### Finding the biaxial strain in the (0001) plane at which Si4SnC5 (P3m1) reaches the wanted band gap

I search for the biaxial strain in the (0001) plane that gives Si4SnC5 (P3m1) a band gap of 1.322 eV, within 0.010 eV. The runs use r2SCAN in VASP 6.6.1. Before these calculations, PBEsol serves to relax the crystal structures. I can run the calculations at -0.75, 0, +0.75 and +1.5 % and at no other settings.

I start at 0 % and get 1.162 eV. The value lies below the target. To find the direction, I add a run at -0.75 %, which gives 1.067 eV. Drawing a straight line through the last two results, I expect the target near +1.26 %. I run the nearest available setting, +1.5 %, and get 1.321 eV. That is within the tolerance, and the search stops here.

I put all the runs described so far into the following table, in the order I made them.

| strain (%) | band gap (eV) |
|---|---|
| 0 | 1.162 |
| -0.75 | 1.067 |
| 1.5 | 1.321 |